Tuning the lattice parameter a of AlSb (zinc blende) through the share of Sb replaced by P

We want to know the share of Sb replaced by P for which the lattice parameter a of AlSb (zinc blende) comes to 5.49 Å within 0.03 Å. Calculations with PBEsol, carried out in GPAW, will tell us. Keep in mind that runs are available only at 0, 25, 50, 75 and 100 %, so the answer has to be one of these values.

The first calculation, at 25 %, yields 5.98 Å. That is above the target, but one point is not enough to know in which direction to move. A second run at 50 % gives 5.81 Å. The linear estimate based on the last two runs is about 97 %. Since 100 % is the nearest setting we have, we run there and find 5.48 Å. That meets the target of 5.49 Å: at 100 % the value is 5.48 Å, and the search ends after three runs.